The aim is to identify which of 10 crystals of three elements has a Young's modulus of 377.88 GPa, within 4.00 GPa. The Young's modulus is calculated for one candidate at a time, using MACE-MPA-0 in MACE.

Earlier calculations provide the volume per atom for every candidate, as summarised in the following table.

```
candidate	structure	volume per atom (Å³)
VWO5	Pmn2_1	13.5
FeCoPd2	Cm	13.8
GdSeS	P4/nmm	21.8
TiNbN2	Pmm2	10.4
ZrSnS4	Imma	24.3
BaCa3O4	C2/m	16.1
Zn3Ni3Sn2	Pmm2	14.9
Mg3Se2S	I-4m2	25.9
Al6As2C3	R-3m	15.0
Cr3PO7	R3m	11.9
```

Earlier results for crystals of three elements show that those with a larger volume per atom mostly have a lower Young's modulus. This relation is used to guide the choice of candidates. The first candidate is Al6As2C3, whose Young's modulus comes out as 90.37 GPa. As the result is too low, a candidate with a smaller volume per atom is taken next. For TiNbN2 (10.4 Å³), the calculation gives 375.64 GPa. This crystal meets the criterion, and no further candidates need to be examined.